I want the pressure that brings the density of Sc3In2N5 (R-3m) to 6.208 g/cm³, within 0.010 g/cm³, and I find it through PBEsol calculations in VASP. The workflow only runs at a fixed set of settings, so I can choose among 0, 2, 4 and 8 GPa and no other values.

At 0 GPa, the first calculation yields 6.143 g/cm³. So far the result has been too low. Pressure raises the density, which is why I chose 2 GPa for the next run. The result was 6.204 g/cm³. With that, the target is met and no further runs are needed.